The question is which of 12 crystals that contain gallium has a minimum direct gap of 4.112 eV to within 0.200 eV. The minimum direct gap is obtained candidate by candidate from AM05 calculations in SIESTA. All structures had been relaxed with PBEsol before the properties were calculated with a different method.

For each candidate, the mean atomic mass is known in advance, as the following table shows.

| candidate | structure | mean atomic mass (u) |
|---|---|---|
| Y2GaN3 | P3m1 | 48.26 |
| AlGaO3 | R32 | 28.94 |
| Ga3AlN4 | P3m1 | 36.52 |
| AlGa2In2As5 | R3m | 77.07 |
| Ga3In2As5 | C2 | 81.34 |
| ScGaO3 | P6_3/mmc | 32.54 |
| AlGa3In2As6 | P3m1 | 76.28 |
| AlGaIn3P5 | Cm | 59.60 |
| Al5GaP6 | P31m | 32.54 |
| BaAlGaO3F2 | P-62c | 40.00 |
| VGaC2 | R3m | 36.17 |
| ScGaIn2N4 | R-3m | 50.04 |

To decide which candidate to try, we rely on earlier results for crystals that contain gallium, in which those with a higher mean atomic mass mostly have a smaller minimum direct gap. We start with Al5GaP6 and obtain a minimum direct gap of 2.163 eV. The result is too low, so we pick AlGaO3, which has a lower mean atomic mass of 28.94 u. Its calculation gives 4.093 eV. We have therefore found the crystal in question and can stop here.